Task: find the biaxial strain in the (010) plane at which the density of GaIn3Ag3Au (Amm2) reaches 9.50 g/cm³ within 0.01 g/cm³, using PET-OMat-S calculations in UPET 0.3.1. The search is restricted to the settings -3, -2, -1 and 0 %.

The run at −2 % comes out at 9.62 g/cm³. Because stretching a crystal usually lowers its density, a value that is too high calls for −1 %. Result: 9.57 g/cm³. A straight line through the last two runs reaches the target near +0.4 %. The nearest available setting, 0 %, gives 9.50 g/cm³. The target of 9.50 g/cm³ is met within the tolerance, and the search stops here.